The question is which of 10 crystals that contain calcium has a formation energy of -1.30 eV/atom, within 0.10 eV/atom. The formation energy is calculated with PBEsol in Quantum ESPRESSO 7.5, one candidate at a time. Earlier calculations give the volume per atom of every candidate, listed below.

| candidate | structure | volume per atom (Å³) |
|---|---|---|
| SrCa2Te3 | P-3m1 | 32.726 |
| CaSeO4 | F-43m | 16.757 |
| Ca2ZrTiO6 | I4/m | 11.966 |
| Ca2HfVO6 | P4/mmm | 12.163 |
| CaMo2As2 | I4/mmm | 19.464 |
| CaLiAlAu | F-43m | 18.075 |
| CaTi2SnO6 | Pmm2 | 12.898 |
| Ca4GaSb | R-3m | 32.502 |
| Ca4PdO6 | R-3c | 12.467 |
| CaZnTe2 | R-3m | 26.899 |

Going by earlier results for crystals that contain calcium, those with a larger volume per atom mostly have a higher formation energy. This guides which one to try.

1. The first candidate is Ca4PdO6, and its formation energy comes out as -2.41 eV/atom.
2. With the last result too low, CaMo2As2 follows (volume per atom 19.464 Å³, which is larger), and it gives -0.41 eV/atom.
3. From a linear estimate, the target should be near a volume per atom of 16.350 Å³. Among the remaining crystals, CaSeO4 (16.757 Å³) is closest and gives -1.26 eV/atom.

With that, the search is over, since this crystal meets the target within tolerance.